This memo sets out a search for the biaxial strain in the (0001) plane giving WMoSeS3 (P3m1) a mean nearest-neighbour distance of 2.423 Å within 0.001 Å, using PBE+D3(BJ) calculations in the unnamed code. Calculations can only be run at the following settings: -1.5, -1, -0.5 and 0 %.

We began at 0 %, which gives 2.426 Å. Because stretching a crystal usually moves its atoms apart, a value that is too high points towards -0.5 %. That setting is run next and yields 2.423 Å. That is close enough to the target, and the search stops at this point.